### Searching among crystals that contain magnesium for a chosen band gap

The search here runs through 11 crystals that contain magnesium, looking for a band gap of 1.6 eV within 0.3 eV. Each candidate is calculated in turn with TPSS, using VASP. Before these calculations, the crystal structures had been relaxed with r2SCAN.

Already on hand for all candidates is the mean atomic mass, given below.

| candidate | structure | mean atomic mass (u) |
|---|---|---|
| KMgF3 | cubic perovskite | 24 |
| K2CaMgF6 | Fm-3m | 26 |
| Mg2SeS | Pmmn | 40 |
| Ba2MgWO6 | Fm-3m | 58 |
| Ba2MgWSe6 | Fm-3m | 96 |
| LaMgTiO4 | I4mm | 39 |
| Mg8Se5S3 | R3m | 43 |
| Mg5SeS4 | Imm2 | 33 |
| MgHf4Pt | C2/m | 156 |
| Mg4HfTiO8 | P222_1 | 32 |
| MgCdPb2P4 | I-4 | 84 |

A useful pattern holds for crystals that contain magnesium in earlier results: a higher mean atomic mass mostly comes with a smaller band gap.

The search starts with Mg4HfTiO8, which gives 3.7 eV. Above the target, then. Next in line is Ba2MgWO6, chosen for its higher mean atomic mass of 58 u, and it gives 2.9 eV. Going by a straight line through the last two results, the target should sit at a mean atomic mass of about 100 u. Next comes Ba2MgWSe6 (96 u), giving 0.0 eV. Joining the last two results with a straight line points to a mean atomic mass of roughly 75 u. That makes MgCdPb2P4, with 84 u, the next choice. It returns 0.1 eV. After four runs, the search ends without a match. Judging by the results so far and the rule that steered the search, the crystal being sought should have a mean atomic mass between 58 u and 84 u, yet none of the untried candidates falls in that range. The nearest result came from Ba2MgWO6, at 2.9 eV.